Question: which of 15 crystals of space group Cm has a maximum zone-centre phonon frequency without LO shift of 171.27 cm⁻¹, within 10.00 cm⁻¹? The maximum zone-centre phonon frequency without LO shift is calculated with PET-MAD-S 1.6+D3(BJ) in UPET 0.3.1, one candidate at a time.

We start from known values. Earlier calculations give the following mean nearest-neighbour distance for the candidates:

```
candidate     mean nearest-neighbour distance (Å)
AlGa3P2N2                                    2.04
Ga2In3Sb5                                    2.71
Ga3In3Sb2P4                                  2.45
Ga6TeSe3S2                                   2.43
Ca2Mg4Bi3Sb                                  2.95
AlGaSe3                                      2.42
Bi2Sb2Te5Se                                  2.97
In4TeSeS2                                    2.58
BiSb3Te4S2                                   2.88
AlIn2As2P                                    2.45
BeCu2SiSeS3                                  2.18
Bi4Te3S3                                     2.92
Mo4TeSe4S3                                   2.47
Ga3In3Te2Se4                                 2.55
AlGaIn4As6                                   2.50
```

Earlier data on crystals of space group Cm help here. Those with a larger mean nearest-neighbour distance tend to have a lower maximum zone-centre phonon frequency without LO shift. So the mean nearest-neighbour distance points to the next candidate.

Start with Ga6TeSe3S2. Result: 324.60 cm⁻¹.

The result is above the target. So the next pick is Ga2In3Sb5, with a larger mean nearest-neighbour distance of 2.71 Å. It gives 210.33 cm⁻¹.

From the last two results, a straight line gives a mean nearest-neighbour distance of about 2.81 Å. The candidate BiSb3Te4S2, at 2.88 Å, is nearest. It gives 230.92 cm⁻¹.

For BiSb3Te4S2 the value went the wrong way. The rule of thumb failed here. The mean nearest-neighbour distance is not the only factor. The search continues. Since the result is too high, the next candidate has a larger mean nearest-neighbour distance. This is Ca2Mg4Bi3Sb, with 2.95 Å. Its result: 274.57 cm⁻¹.

Ca2Mg4Bi3Sb breaks the rule of thumb. Its result lies further from the target. Other factors besides the mean nearest-neighbour distance matter. The search continues. Since the result is too high, the next candidate has a larger mean nearest-neighbour distance. This is Bi2Sb2Te5Se, with 2.97 Å. Its result: 173.33 cm⁻¹.

Bi2Sb2Te5Se gives 173.33 cm⁻¹. This meets the target of 171.27 cm⁻¹. The search took five runs.